## Finding the share of Zr replaced by Sn for a set formation energy in Ba2SrZr3O9 (P-3m1)

The task is to find the share of Zr replaced by Sn that brings the formation energy of Ba2SrZr3O9 (P-3m1) to -2.0160 eV/atom, within 0.0600 eV/atom. Each run uses PBE in CP2K. Only the settings 0, 33.3, 66.7 and 100 % are available for this search.

The initial setting is 33.3 %, and the result is -2.8920 eV/atom. That falls short of the target. To learn which way to go, a second run at 100 % follows and returns -2.0385 eV/atom. This result is close enough to -2.0160 eV/atom, and the search ends after two runs.